The question is at which pressure the lattice parameter a of RuAs2 (Pnnm) reaches 5.3872 Å, within 0.0060 Å. Calculations with PBEsol in GPAW 26.7.0 answer it. No runs can be made at settings other than 0, 4, 8 and 16 GPa.

Run 1: 16 GPa. Result: 5.3177 Å.

The current value is too low. It is known that pressure usually shortens the lattice parameters. The next setting is chosen on that basis. The run uses 4 GPa. It gives 5.3995 Å.

The target lies between the results at 4 GPa and 16 GPa. The next run is at 8 GPa, between the two. It gives 5.3700 Å.

The search ends without a match. The target, 5.3872 Å, falls between the results for 4 GPa and 8 GPa. These two settings are adjacent. Neither lies within the tolerance. The best result is 5.3995 Å, obtained with 4 GPa. Interpolating linearly gives about 5.7 GPa.

Every run described above appears in the next table. The order matches the order of the calculations.

```
pressure (GPa)   a (Å)
16              5.3177
4               5.3995
8               5.3700
```